**Search over strain along [001] under uniaxial stress for a set lattice thermal conductivity at 300 K of ZnAl2O4 (spinel)**

Target: a lattice thermal conductivity at 300 K of 21.28 W/(m K) for ZnAl2O4 (spinel), within 0.10 W/(m K). To get there, the strain along [001] under uniaxial stress is changed and each run is calculated in UPET 0.3.1 with PET-OMat-S. Calculations are limited to 0, +0.8, +1.6 and +2.4 %.

The first setting tried is 0 %, which gives 21.89 W/(m K). Too high on the first run, which already used an extreme setting. The remaining choices all lie on one side. Trying +1.6 %: 20.99 W/(m K). Straight-line estimate: +1.08 %. The run at +0.8 %, nearest to it, yields 21.67 W/(m K). No setting meets the tolerance. The target of 21.28 W/(m K) lies between the results of +0.8 % and +1.6 %, which are neighbours, but neither is close enough. Closest is +1.6 %, at 20.99 W/(m K). A straight line between the two results reaches the target at about +1.26 %.